### Lattice parameter c of SrCaTi2O6 (P4/mmm) as a function of pressure

Problem: at which pressure does the lattice parameter c of SrCaTi2O6 (P4/mmm) reach 7.7315 Å, within 0.0040 Å? Calculations with rigid-ion Morse in LAMMPS answer this. The calculations are restricted to the settings 0, 1.5, 3 and 6 GPa.

Starting at 0 GPa gives 7.7751 Å.
With the value too high, the next setting is chosen on the side indicated by physics: pressure usually shortens the lattice parameters. This gives 3 GPa, with the result 7.7314 Å.
The tolerance is met, so no further run is needed.
By interpolation between the runs, 7.7315 Å lies at about 2.99 GPa.